**Finding the share of S replaced by Se that gives Sb2S3 (single layer) a chosen band gap**

Our task is to find the share of S replaced by Se at which Sb2S3 (single layer) has a band gap of 1.02 eV, within 0.02 eV. Calculations with PBEsol, run in GPAW, will answer it. We can carry out runs at 0, 16.7, 66.7, 83.3 and 100 % and at no other settings.

Our first calculation is made at 100 %. It gives 0.86 eV.

Starting at an end of the range gave a value that was too low. That leaves a single direction to search in, and the next choice is 83.3 %. It yields 0.97 eV.

Right direction, not far enough. At 66.7 %, one step further, the result is 1.03 eV.

This result lies within the tolerance, which completes the search.